Search over biaxial strain in the (010) plane for a target strain normal to the plane of LaCuTeS (P2_1/c)

The task was to determine at which biaxial strain in the (010) plane LaCuTeS (P2_1/c) has a strain normal to the plane of -0.95 % to within 0.10 %. I answered it with r2SCAN runs in VASP 6.6.1. The available settings are limited to -1.5, -0.75, +0.75 and +1.5 %, and I have no runs at any other value.

I started at +0.75 % and obtained -0.50 %.

The last value was too high. Because a crystal that is stretched in a plane usually gets thinner across it, I chose +1.5 % for the next run, and it gave -0.95 %.

The result lies within the tolerance of the target, so no further runs are needed.